Calculations with mBJ in VASP, done one candidate at a time, were used to find which of 9 crystals that contain silicon has a reflectance at 589 nm of 18.76 %, within 1.00 %. Geometries come from an earlier relaxation with HSE06. Known band gaps from earlier calculations, per candidate:

```
candidate          structure  band gap (eV)
MgSiO3                   R-3           8.20
GeSiO3      cubic perovskite           3.32
SiC              zinc blende           2.34
SiC                     P3m1           2.71
ZnSiN2                Pna2_1           4.42
SiGeO4                   I-4           7.79
FeSi                   P2_13           0.37
CdCu2SiTe4              Ama2           0.76
CdCu2SiTe4             I-42m           0.96
```

The choice is guided by earlier results for crystals that contain silicon, where a larger band gap mostly came with a lower reflectance at 589 nm.

1. Starting with CdCu2SiTe4 (Ama2), the reflectance at 589 nm comes out as 28.62 %.
2. Too high. Moving to a larger band gap, I ran SiC (P3m1) (band gap 2.71 eV) and got 18.64 %.

SiC (P3m1) meets the target with 18.64 %, after two runs.